**Selecting from tungsten-doped crystals that contain carbon by change in volume per atom**

The target is a change in volume per atom of -0.43 %, with a tolerance of 0.06 %. We compute candidates from 9 tungsten-doped crystals that contain carbon one after the other, using PBE in VASP. The following table gives the distance to the site's neighbours of the candidates, as obtained in earlier calculations.

| candidate | crystal structure | defect | mean distance to neighbours (Å) |
|---|---|---|---|
| Zr4MoC5 | R-3m | W-doped, cell of 30 atoms | 2.2397 |
| V2CN | P4/mmm | W-doped, cell of 32 atoms | 2.1111 |
| NbMoCN | R3m | W-doped, cell of 28 atoms | 2.0957 |
| HfC | rock salt | W-doped, cell of 32 atoms | 2.2480 |
| Ta2NbC3 | Immm | W-doped, cell of 30 atoms | 2.2276 |
| Zr2HfCN2 | I4mm | W-doped, cell of 30 atoms | 2.2970 |
| ZrHf2C3 | P-3m1 | W-doped, cell of 24 atoms | 2.2528 |
| Hf7TiC4N4 | Pmm2 | W-doped, cell of 32 atoms | 2.2553 |
| TaVC2 | R-3m | W-doped, cell of 28 atoms | 2.1905 |

Among tungsten-doped crystals that contain carbon, a larger distance to the site's neighbours has mostly gone together with a smaller change in volume per atom in earlier results, and the search makes use of this.

We begin with W-doped HfC and find -1.39 %. The result lies below the target. We move to a smaller distance to the site's neighbours and choose W-doped TaVC2 (2.1905 Å), which yields -0.50 %. To raise the result, we pick W-doped V2CN, whose distance to the site's neighbours is smaller at 2.1111 Å. The calculation gives 1.36 %. The search ends here without a match. The results so far and the search rule place the wanted distance to the site's neighbours between 2.1111 Å and 2.1905 Å, but none of the untried candidates falls in that range. The closest value comes from W-doped TaVC2, at -0.50 %.